Our aim was to identify, among 12 crystals that contain aluminium, a crystal with a formation energy of -0.44 eV/atom to within 0.01 eV/atom. Each candidate's formation energy was calculated in turn with PBE in VASP.

Previous calculations provide the volume per atom for all candidates, which are summarised in the table that follows.

\begin{tabular}{lrr}
\hline
candidate & structure & volume per atom (Å³) \\
\hline
Al3Ru2 & I4/mmm & 13.8 \\
Al2GaNi & P4\_2/mnm & 15.8 \\
MgAl5FeNi3 & P3m1 & 14.4 \\
Al2B3Sb5 & C2 & 22.6 \\
AlFe & CsCl type & 11.9 \\
AlGa3AsP3 & Amm2 & 21.5 \\
ErMn6Al6 & Immm & 14.4 \\
Al12CuIr3 & Pmm2 & 15.6 \\
AlIn3SbAs3 & Pmm2 & 29.7 \\
Al2Au3Pd3 & R-3m & 16.9 \\
AlGaIn2Sb2As2 & Pm & 29.8 \\
ZnAl4Pd & I422 & 16.3 \\
\hline
\end{tabular}

Within crystals that contain aluminium, earlier results show the volume per atom and the formation energy rising together for the most part, with a larger volume per atom mostly meaning a higher formation energy, and this informed the order of the search.

For AlIn3SbAs3, the first candidate, the formation energy turned out to be -0.24 eV/atom. With the value above the target, we moved to AlGa3AsP3, whose volume per atom of 21.5 Å³ is smaller, and found -0.44 eV/atom. That matches the target of -0.44 eV/atom, and the search was complete.